Task: find the share of N replaced by P at which the lattice parameter a of BN (wurtzite) reaches 2.878 Å, within 0.030 Å. Calculations use MACE-MPA-0 in MACE. We can run at 0, 33.3, 83.3 and 100 % and at no other setting.

First run, at 83.3 %: 3.141 Å. That is too high. One run does not show which way to go, so a second run is made at 100 %. It gives 3.195 Å. By a straight line through the last two results, the target lies at about 2 %. Closest setting: 0 %. It gives 2.541 Å. The last two points, joined by a straight line, hit the target near 52 %. Next run: 33.3 %. Result: 2.867 Å. That meets the target of 2.878 Å within the tolerance. No further runs are needed.